Ionisation energy of films with (001) faces: search for a target value

To find which of 8 films with (001) faces has an ionisation energy of 4.617 eV within 0.100 eV, candidates are calculated singly with vdW-DF-cx in VASP. Before these calculations, all structures had been relaxed with PBE.

The table lists the band gap of each candidate from earlier calculations.

```
candidate     crystal structure              film  band gap (eV)
Cs2CdF4(001)             I4/mmm            14.9 Å            3.9
Si3Ge(001)                 C2/m  20.0 Å, H-capped            0.7
AlPO4(001)                 P2_1             9.0 Å            3.8
SiO2(001)              P4_12_12             7.1 Å            3.5
HfO2(001)                rutile            19.4 Å            3.4
CsGaS2(001)                C2/c             5.5 Å            2.6
PtSiS(001)                P2_13             5.8 Å            0.9
YNbO4(001)                 P2/c            10.6 Å            3.4
```

The choice among films with (001) faces is guided by earlier results. Within films with (001) faces, a larger band gap mostly comes with a higher ionisation energy. First, SiO2(001) is calculated: 8.195 eV. With the value too high, the next candidate is Si3Ge(001), with a smaller band gap (0.7 eV). It yields 4.663 eV. The search ends with this crystal, which meets the target of 4.617 eV after two runs.